Control of the lattice parameter a of Si3Ge3PbC (R3m) by the pressure

The lattice parameter a of Si3Ge3PbC (R3m) should reach 7.685 Å, within 0.009 Å. The pressure needed for this is found from GFN1-xTB calculations in tblite. Calculations are available only at the following settings: 0, 1.5, 3 and 6 GPa.

The run at 6 GPa comes first and gives 7.595 Å. It is known that pressure usually shortens the lattice parameters. As the value is too low, the search moves to 1.5 GPa and obtains 7.729 Å. By a linear estimate, the target lies at about 3.0 GPa. The next run uses the nearest available setting, 3 GPa, and gives 7.686 Å. The result meets the target of 7.685 Å within the tolerance, so no further run is needed. The search took three runs.